This report covers a search among 15 crystals that contain antimony for a density of 4.86 g/cm³ within 0.10 g/cm³. Each candidate is calculated separately with PET-MAD-S 1.6 in UPET 0.3.1. The table below gives the mean atomic mass of every candidate, known in advance.

| candidate | structure | mean atomic mass (u) |
|---|---|---|
| GaIn2Sb2N | P3m1 | 92.8 |
| Al4SbAs2P | Pmm2 | 51.3 |
| Al2In2SbAs3 | Pmm2 | 78.8 |
| CoSbS | Pbca | 70.9 |
| AlGa5Sb5P | Cm | 84.6 |
| Ge3Sb2Te3Se3 | Cm | 98.3 |
| Li2AgSb | Cmcm | 60.9 |
| InAuSb2 | R3m | 138.8 |
| AlB4Sb5 | R3m | 67.9 |
| BiSb | R3m | 165.4 |
| Al3GaIn4Sb4As4 | R3m | 87.3 |
| Al6Sb3AsP2 | P31m | 55.3 |
| ZnAlCuSb2 | Pmmm | 79.9 |
| GeSb2Te2Se2 | Imm2 | 104.2 |
| AuSbS2 | C2/m | 95.7 |

Earlier results for crystals that contain antimony show that those with a higher mean atomic mass mostly have a higher density. This guides the choice of candidates.

CoSbS is calculated first and gives 7.01 g/cm³. The result is too high. Al6Sb3AsP2, with a lower mean atomic mass (55.3 u), follows and gives 3.64 g/cm³. Fitting a straight line to the last two results gives a mean atomic mass near 60.9 u. Li2AgSb, with 60.9 u, is closest among those left and returns 4.88 g/cm³. That matches the target of 4.86 g/cm³, so this crystal is the one sought. The search is complete after three runs.